I wanted to know at which strain along [0001] under uniaxial stress the volume per atom of Pt2Si (P-62m) would come to 14.92 Å³, within 0.01 Å³. This was worked out with PBE calculations in Quantum ESPRESSO 7.5. For this question, the available settings were 0, +1.2, +2.4 and +3.6 %, and each run used one of these values.

The search began at +3.6 %, with a result of 14.97 Å³. At this point the value was too high. From physics, stretching a crystal usually gives it more volume. Following this, +2.4 % was run next and gave 14.92 Å³. As this was close enough to 14.92 Å³, the search was finished.